# Finding the pressure that gives TaNbSi2 (R-3m) a target Fermi velocity

Here we search for the pressure that brings the Fermi velocity of TaNbSi2 (R-3m) to 5.31 ×10⁵ m/s within 0.02 ×10⁵ m/s, using PBEsol in VASP. Only 0, 5, 10 and 20 GPa can be chosen as settings for a run.

The starting run at 5 GPa comes out at 5.05 ×10⁵ m/s.
Since the result is too low and one run gives no direction, we add a run at 10 GPa. It gives 5.14 ×10⁵ m/s.
Fitting a straight line through the last two results gives about 19.4 GPa. The next run is at 20 GPa, as close as we can get, and it gives 5.31 ×10⁵ m/s.
Since this lies within the tolerance, we stop here.